# Target substitution energy in gallium-doped crystals

We look for a substitution energy of 1.4 eV, within 0.2 eV, among 12 gallium-doped crystals. Each candidate gets its own r2SCAN+D3(BJ)-ATM calculation in the unnamed code.

The distance to the site's neighbours of every candidate has been calculated before. These values appear in the table.

```
candidate,crystal structure,defect,mean distance to neighbours (Å)
Al6InSb7,R3m,"Ga-doped, cell of 56 atoms",2.636
V3Ge,Pm-3n,"Ga-doped, cell of 32 atoms",2.652
CuAgHgSiSe4,I-4,"Ga-doped, cell of 32 atoms",2.606
ZnGeO3,Pnma,"Ga-doped, cell of 40 atoms",1.966
In2Si2O7,Fd-3m,"Ga-doped, cell of 44 atoms",1.956
SiC,P6_3mc,"Ga-doped, cell of 32 atoms",1.989
WMo2Si6,C222,"Ga-doped, cell of 36 atoms",2.630
WSiC2,P3m1,"Ga-doped, cell of 48 atoms",2.022
CdSnO3,Pnma,"Ga-doped, cell of 40 atoms",2.007
CN,Pnnm,"Ga-doped, cell of 64 atoms",1.776
NbInO4,P2/c,"Ga-doped, cell of 24 atoms",2.032
ZnCu2SiSe4,Pmn2_1,"Ga-doped, cell of 32 atoms",2.566
```

We rely on a trend seen in gallium-doped crystals. There, the substitution energy is mostly lower when the distance to the site's neighbours is larger. The trend applies only to gallium-doped crystals.

The first candidate is Ga-doped Al6InSb7. Its substitution energy comes out at -0.1 eV. Below target. We move to a smaller distance to the site's neighbours and calculate Ga-doped ZnCu2SiSe4, at 2.566 Å. This gives 1.4 eV. This crystal meets the target. No further candidates are needed.